The aim here is to find the biaxial strain in the (0001) plane at which Rh3W (P6_3/mmc) has an in-plane stress of -4.41 GPa, to within 0.90 GPa. The runs were done with SevenNet-l3i5 in SevenNet. Bear in mind that we can only look at -2, -1, +1 and +2 %, since those are the settings for which runs can be done here.

A first calculation at +2 % yields 7.51 GPa. The value so far is too high. Since more stretching needs more tensile stress, the next setting to try is +1 %, which gives 4.05 GPa. From the last two runs, a linear estimate places the target at about -1.4 %. At -1 %, the closest available setting, the result is -4.63 GPa. This is within the tolerance of the target, so the search stops here after three runs.

Each run discussed above appears in the table below, in the order it was performed.

| strain (%) | in-plane stress (GPa) |
|---|---|
| 2 | 7.51 |
| 1 | 4.05 |
| -1 | -4.63 |